For Cd3PbSe2S2 (Cm), we seek the biaxial strain in the (100) plane that brings the mean nearest-neighbour distance to 2.5931 Å, allowing a deviation of 0.0010 Å. The values come from VASP calculations with PBEsol. Calculations are available at -2, -1, 0, +1 and +2 % and at no other settings.

Starting at 0 % gives a value of 2.6072 Å.

It is known that stretching a crystal usually moves its atoms apart. Given a value that is too high, the search turns to −2 %, where the result is 2.5937 Å. This lies within the tolerance of the target, and the search ends after two runs.